At which strain along [010] under uniaxial stress does the density of PdPt3Si4 (Amm2) reach 11.65 g/cm³, within 0.01 g/cm³? MACE-MPA-0 calculations in MACE 0.3.16 answer this. Runs are possible at -1, 0, +1 and +2 %, and at no other setting.

We start at 0 % and obtain 11.62 g/cm³. The current result is too low. We use the fact that stretching a crystal usually lowers its density and choose -1 % as the next setting. This run gives 11.66 g/cm³. That is close enough to the target 11.65 g/cm³, and the search ends. It takes two runs in total.